Which of 9 crystals of three elements has an effective hole mass of 1.18 mₑ, within 0.10 mₑ? To answer this, we calculate the effective hole mass of one candidate after another with PBEsol in VASP 6.6.1. For each candidate, the band gap has already been calculated. The table gives these values.

```json
[
  {"candidate": "K4BrCl3 (Im-3m)", "band gap (eV)": 4.622},
  {"candidate": "TiGeO4 (Pmn2_1)", "band gap (eV)": 1.610},
  {"candidate": "Ga4As3P (Pmm2)", "band gap (eV)": 0.726},
  {"candidate": "LaN3O6 (R3m)", "band gap (eV)": 2.161},
  {"candidate": "GaB2P3 (Imm2)", "band gap (eV)": 0.357},
  {"candidate": "Na3LiBr4 (Pm-3m)", "band gap (eV)": 4.191},
  {"candidate": "Zn3HgSe4 (Cm)", "band gap (eV)": 0.450},
  {"candidate": "ZrCoBi (half-Heusler)", "band gap (eV)": 1.002},
  {"candidate": "Ga4SnO8 (C2/m)", "band gap (eV)": 2.107}
]
```

For crystals of three elements, earlier results indicate that the effective hole mass is mostly larger where the band gap is larger. The choice of candidate is guided accordingly.

Starting with TiGeO4, we obtain 1.66 mₑ.

This is too high, so a crystal with a smaller band gap is taken next: ZrCoBi, with a band gap of 1.002 eV. It gives 1.19 mₑ.

The value is within the tolerance of the target, and this crystal is the one sought.